# Target ionisation energy: a search over films that contain aluminium

Target: an ionisation energy of 6.2 eV, within 0.1 eV, among 13 films that contain aluminium. Candidates are computed one by one using r2SCAN in VASP. The band gap of each candidate is known from earlier calculations and listed below.

| candidate | crystal structure | film | band gap (eV) |
|---|---|---|---|
| Al3Ga2Sb4P(11-20) | R3m | 6.4 Å | 0.4 |
| Ga3AlAs4(11-20) | P3m1 | 10.0 Å | 1.6 |
| NbAlO4(001) | C2/m | 18.5 Å | 3.7 |
| AlGaIn3Sb5(11-20) | R3m | 9.0 Å | 1.0 |
| Al2GaSb2As(100) | Imm2 | 8.6 Å | 1.2 |
| TaAlO4(001) | P2/c | 7.3 Å | 3.4 |
| Al2SbAs(11-20) | P3m1 | 10.4 Å | 1.4 |
| Al4GaSb4As(010) | Cm | 8.7 Å | 1.1 |
| YAlO3(11-20) | R-3c | 5.3 Å | 4.6 |
| Sc4AlN5(010) | Immm | 6.7 Å | 0.9 |
| Al2O3(100) | C2/m | 17.2 Å | 5.2 |
| AlGaIn2Sb4(010) | Cm | 4.5 Å | 1.4 |
| Al2Se3(010) | Cc | 10.0 Å | 2.3 |

The choice is guided by earlier results for films that contain aluminium: where the band gap is larger, the ionisation energy is mostly higher.

For YAlO3(11-20), the first candidate, the result is 6.6 eV. Too high. Next is TaAlO4(001), with the smaller band gap of 3.4 eV, giving 6.9 eV. With TaAlO4(001), the value went the wrong way, which shows that the band gap is not the only factor. We go on. Since the value is too high, we pick Al2Se3(010) with its smaller band gap (2.3 eV) and obtain 6.2 eV. That is within tolerance. This crystal is the one looked for, and the search ends.